## Looking through crystals that contain aluminium for a given formation energy

Goal: a formation energy of -0.316 eV/atom, within 0.040 eV/atom, among 12 crystals that contain aluminium. The formation energy comes from r2SCAN calculations in VASP 6.6.1, one candidate at a time. Earlier calculations already give the volume per atom for every candidate. These values are collected in the following table.

```
candidate   structure  volume per atom (Å³)
Al7Ga           Fm-3m                15.952
Ti4AlGaC2       P-6m2                13.762
AlAgSnTe4         I-4                33.944
V3AlC2       P6_3/mmc                10.886
NaAlHg2S4       I-42m                24.262
ZnAlSbS           R3m                24.713
Al8SiCS2N4       Amm2                13.762
AlSb             Cmcm                24.950
AlIn3P2O10         P1                12.391
Ta2NbAlCN3       Pmm2                10.356
AlGaIn2N4        Aem2                13.059
AlIn2PN2           Cm                16.869
```

Earlier results for crystals that contain aluminium show that those with a larger volume per atom mostly have a higher formation energy. This guides the choice of the next candidate.

I start with AlIn2PN2, which gives -0.398 eV/atom. Too low, so I pick NaAlHg2S4, whose volume per atom is larger at 24.262 Å³. Its result is -0.804 eV/atom. Against the tendency, NaAlHg2S4 moved the value away from the target. Volume per atom is clearly not all that counts. I continue. Since the value is too low, a larger volume per atom is needed. AlAgSnTe4 has 33.944 Å³ and gives -0.332 eV/atom. At -0.332 eV/atom, AlAgSnTe4 satisfies the target of -0.316 eV/atom. In total, three runs were made.